Goal: find, among 13 crystals of space group R3m, a crystal whose mean nearest-neighbour distance is 2.533 Å give or take 0.040 Å. Method: PBEsol, code: VASP 6.6.1, one crystal per run. For every candidate we already know the mean atomic mass. It is listed below.

\begin{tabular}{lr}
\hline
candidate & mean atomic mass (u) \\
\hline
Ga4InSb5 & 100 \\
Cs4SnTeS3 & 97 \\
NbRe3Te4S4 & 108 \\
ZnHg6Te6Se & 151 \\
Mg3Hg2SeS4 & 68 \\
CuBiSe2 & 108 \\
Hg4SnTe4Se & 151 \\
In5SbAsP3 & 86 \\
Zn3PbS4 & 66 \\
Al4AsP3 & 34 \\
KNaNb2O6 & 34 \\
LiMn3Zn2O8 & 31 \\
In5Sb2As2P & 100 \\
\hline
\end{tabular}

Earlier results tell us that for crystals of space group R3m, the mean nearest-neighbour distance is mostly larger when the mean atomic mass is higher. That guides the choice here.

We begin with Cs4SnTeS3 and obtain 2.966 Å.

To bring the value down we choose a lower mean atomic mass: Al4AsP3 has 34 u and gives 2.378 Å.

Below target, so we go to Zn3PbS4, whose mean atomic mass is higher at 66 u. Result: 2.378 Å.

That is too low, so next we take a crystal with a higher mean atomic mass: In5SbAsP3, whose mean atomic mass is 86 u. It gives 2.587 Å.

From the two latest results, a straight line gives a mean atomic mass of roughly 81 u. Among those left, Mg3Hg2SeS4 is nearest with 68 u, and its result is 2.493 Å.

This is close enough to the target of 2.533 Å, and the search ends with this crystal after five runs.